**Matching a wanted volume per atom among crystals of three elements**

This section looks for one among 14 crystals of three elements with a volume per atom of 26.35 Å³, within 0.60 Å³. Candidates are calculated one at a time with PBE in VASP.

The candidates and their known values of mean atomic mass are shown below.

\begin{tabular}{lr}
\hline
candidate & mean atomic mass (u) \\
\hline
Zr3SiO8 (P-4m2) & 36 \\
Sc2AlP3 (P-6m2) & 35 \\
Li3Cd2Pb2 (C2/m) & 94 \\
CaZrSe3 (I4/mcm) & 74 \\
HfSi2B2 (P6/mmm) & 51 \\
HfVO4 (F-43m) & 49 \\
Be3SbP (Pm-3m) & 36 \\
BeHg3Te4 (I-42m) & 140 \\
TaCuP2 (R-3m) & 77 \\
Be2SeO4 (F-43m) & 23 \\
ZnBe3Se (P31m) & 34 \\
DyMgF (Pmmn) & 69 \\
SrMg3O4 (I4/mmm) & 28 \\
PrRh3H (R-3m) & 90 \\
\hline
\end{tabular}

Earlier results for crystals of three elements show that those with a higher mean atomic mass mostly have a larger volume per atom. This guides the choice.

The first calculation is for HfSi2B2. Its volume per atom is 20.38 Å³.

This is too low. So the next candidate should have a higher mean atomic mass. It is TaCuP2, with a mean atomic mass of 77 u. It gives 17.52 Å³.

This is further from the target than before, although the rule of thumb said otherwise. The case of TaCuP2 shows that the mean atomic mass is not all that counts. The search goes on. Since the result falls short, BeHg3Te4 is chosen for its higher mean atomic mass of 140 u. Result: 32.59 Å³.

This lies above the target. A crystal with a lower mean atomic mass is tried next: Li3Cd2Pb2, at 94 u. The result is 26.11 Å³.

That matches the target. No further crystal needs to be checked.